Adjustment of pressure to obtain a given lattice parameter a in Li2O (antifluorite)

The search described here concerns the pressure at which the lattice parameter a of Li2O (antifluorite) attains 4.54 Å, allowing a deviation of 0.01 Å. It relies on calculations with rigid-ion Morse, run in LAMMPS. For this purpose, computations are limited to the values 0, 4, 8 and 12 GPa.

The search begins at 0 GPa, where the result is 4.62 Å. It is known that pressure usually shortens the lattice parameters. As the value at this stage is too high, the search proceeds to 4 GPa, which gives 4.58 Å.

The last two runs, joined by a straight line, indicate the target at roughly 8.0 GPa. The closest setting that can be used is 8 GPa, where the result is 4.54 Å. The result is therefore close enough to the target of 4.54 Å, and the search ends after three runs.

The following table summarizes all runs in the order in which they were performed.

| pressure (GPa) | a (Å) |
|---|---|
| 0 | 4.62 |
| 4 | 4.58 |
| 8 | 4.54 |